## Screening crystals of space group Pbam for band gap

Among 8 crystals of space group Pbam, which has a band gap of 2.72 eV, within 0.10 eV? We calculate the band gap for one candidate after another with PBE in GPAW. Values of mean nearest-neighbour distance for the candidates, known from earlier calculations, are given in the table.

```
candidate  mean nearest-neighbour distance (Å)
Nb2S5                                   2.2917
KCO2                                    1.6623
Se                                      2.3760
Ta2S5                                   2.3050
Sr2HfO4                                 2.2277
Ta2O5                                   1.8737
S                                       1.9984
Nb2O5                                   1.8427
```

Earlier results for crystals of space group Pbam show that those with a larger mean nearest-neighbour distance mostly have a smaller band gap. This guides the choice of the next candidate.

For S, the first candidate, the calculation gives 0.00 eV. The result falls short of the target. We therefore choose KCO2, whose mean nearest-neighbour distance is smaller (1.6623 Å), and obtain 2.78 eV. The condition is satisfied, and the search is complete after two runs.